**Crystals of three elements: selection by minimum direct gap**

Target: a minimum direct gap of 5.4 eV, within 0.2 eV. Candidates: 11 crystals of three elements. Each is calculated in turn with GLLB-SC, using GPAW. The crystal structures were relaxed beforehand with r2SCAN.

For all candidates, the mean atomic mass is already available:

| candidate | structure | mean atomic mass (u) |
|---|---|---|
| Cd2TeSe | P3m1 | 107.8 |
| BaMg2P2 | P-3m1 | 49.6 |
| Mg2SeS | I-42d | 39.9 |
| HfSnO4 | P4/nbm | 60.2 |
| GeSnN2 | Ima2 | 54.8 |
| Al3InSb4 | Amm2 | 85.4 |
| Zn3Se2S | Cmc2_1 | 64.4 |
| KNaTe | Pnma | 63.2 |
| Ga3InAs4 | I-42m | 78.0 |
| TaVO5 | P2_1/m | 44.6 |
| ZnPbS2 | R3m | 84.2 |

Guide: among crystals of three elements, earlier results link a higher mean atomic mass with a smaller minimum direct gap in most cases.

The search starts with Cd2TeSe, which gives 0.7 eV. Since the value is too low, the next candidate has a lower mean atomic mass: BaMg2P2, with 49.6 u. Result: 3.1 eV. The result is below the target. A lower mean atomic mass is needed, so Mg2SeS (39.9 u) comes next and gives 5.5 eV. The search is over: this is the crystal sought. Total: three runs.